Looking through crystals of three elements for a set value of transverse speed of sound

Runs with PET-OMAD-S in UPET 0.3.1 are made on 15 crystals of three elements, one candidate at a time, to find one with a transverse speed of sound of 2.3 km/s to within 0.1 km/s. From earlier work, the volume per atom of each candidate is as follows.

```
candidate              volume per atom (Å³)
LaCuO2 (R-3m)                        18.006
CdSnP2 (I-42d)                       25.048
Ga3SbAs2 (Imm2)                      24.500
Si2GeSn3 (I-4m2)                     27.219
LiZnAs (half-Heusler)                16.931
Ta4BC (P4/mcc)                       13.030
Al3AsP2 (Imm2)                       21.222
SnSO (P2_13)                         15.580
LaCdGe (P6_3mc)                      25.061
CdPbSe2 (Cm)                         25.198
Pb7SeS6 (C2/m)                       26.106
AgAuI2 (P3m1)                        33.027
Li3NbS4 (P-43m)                      27.320
Zr2TaC3 (I4/mmm)                     12.023
KIn6Cu4 (P-6m2)                      20.230
```

Previous results suggest that, for crystals of three elements, the transverse speed of sound is mostly lower where the volume per atom is larger. Candidates are picked with this in mind.

1. We begin with Ga3SbAs2. Its transverse speed of sound is calculated as 2.6 km/s.
2. Above target, hence a candidate with a larger volume per atom: Pb7SeS6, with 26.106 Å³, giving 1.8 km/s.
3. A straight line through the last two results puts the target at a volume per atom of about 25.102 Å³. Of those left, LaCdGe (25.061 Å³) is nearest, and it gives 2.3 km/s.

This crystal meets the target of 2.3 km/s, so no further candidates need checking.